### A search over biaxial strain in the (0001) plane for a chosen strain normal to the plane of ZrHf4NbN6 (P3m1)

Calculations with PET-OMat-S in UPET were used to determine at which biaxial strain in the (0001) plane the strain normal to the plane of ZrHf4NbN6 (P3m1) came to −1.553 %, within 0.300 %. Only the settings -3, -1.5, +1.5 and +3 % were available for the runs.

The search began at +3 %, which gave −2.690 %. The result up to this point had been too low. As a crystal that is stretched in a plane usually gets thinner across it, −1.5 % lay on the side that should correct this, and it gave 1.544 %. A straight line through the last two runs reached the target at about +1.8 %. The nearest available setting was +1.5 %, which gave −1.425 %. Since this fell within the tolerance, the search stopped after three runs.